Which of these 8 films with (010) faces that contain molybdenum has a surface energy of 2.738 J/m², within 0.040 J/m²? The surface energy is calculated with MACE-MPA-0 in MACE 0.3.16, one candidate at a time.

The mean nearest-neighbour distance of every candidate is already known from earlier calculations:

| candidate | crystal structure | film | mean nearest-neighbour distance (Å) |
|---|---|---|---|
| HfMoAs4(010) | Cm | 5.0 Å | 2.52 |
| WMo2Si6(010) | Immm | 7.8 Å | 2.58 |
| HfMoSi(010) | Pnma | 3.5 Å | 2.56 |
| TiNi2Pt2Mo(010) | Cm | 6.8 Å | 2.55 |
| Ta3Mo2(010) | Fmmm | 6.9 Å | 2.76 |
| MoP4(010) | C2/c | 11.1 Å | 2.22 |
| W2MoSi6(010) | Fmmm | 11.8 Å | 2.57 |
| WMo(010) | Cmmm | 6.8 Å | 2.72 |

Earlier results for films with (010) faces that contain molybdenum show that those with a larger mean nearest-neighbour distance mostly have a higher surface energy. This helps decide which candidate to try next.

First up is TiNi2Pt2Mo(010). Its surface energy comes out at 2.179 J/m². Since that is too low, we pick WMo(010), whose mean nearest-neighbour distance is larger at 2.72 Å. Its result is 3.054 J/m². Since that is too high, we pick WMo2Si6(010), whose mean nearest-neighbour distance is smaller at 2.58 Å. Its result is 2.338 J/m². This search comes up empty. The results from three runs and the selection rule put the wanted mean nearest-neighbour distance between 2.58 Å and 2.72 Å, and no remaining candidate has a value in that span. For reference, the closest was WMo(010) at 3.054 J/m².